For BeSiAs2 (I-42d), we seek the thickness of a film with (110) faces that brings the mean nearest-neighbour distance to 2.279 Å, allowing a deviation of 0.001 Å. The values come from MACE 0.3.16 calculations with MACE-MPA-0. Calculations are available at 3.8, 7.5, 11.3 and 15.1 Å and at no other settings.

We begin at 3.8 Å, where the calculation yields 2.259 Å. The first run was placed at one end of the range of settings, and its result came out too low. Only settings on one side are left to try, so the search moves to 7.5 Å, which gives 2.274 Å. That step was in the right direction, though too short. Going on to 11.3 Å gives 2.279 Å. That is close enough to the target of 2.279 Å, so no further run is needed.